Biaxial strain in the (001) plane required for a given density of HfW3Mo2N6 (C2/m)

The question is which biaxial strain in the (001) plane gives HfW3Mo2N6 (C2/m) a density of 13.72 g/cm³, allowing 0.05 g/cm³. It is settled by SevenNet-0 calculations in SevenNet. Calculations are available only at the following settings: -3.6, -2.4, -1.2 and 0 %.

The search begins at 0 %, with a result of 13.36 g/cm³. Given that stretching a crystal usually lowers its density, and that the present result is too low, the search continues with -2.4 %. The value there is 13.87 g/cm³. Drawing a straight line through the two latest results puts the target near -1.7 %. At -1.2 %, the nearest setting, the result is 13.61 g/cm³. The search ends without a match. The target of 13.72 g/cm³ falls between the results for -2.4 % and -1.2 %, two neighbouring settings, and neither is within the tolerance. -1.2 % is closer, with 13.61 g/cm³, and a straight line between the results meets the target at about -1.7 %.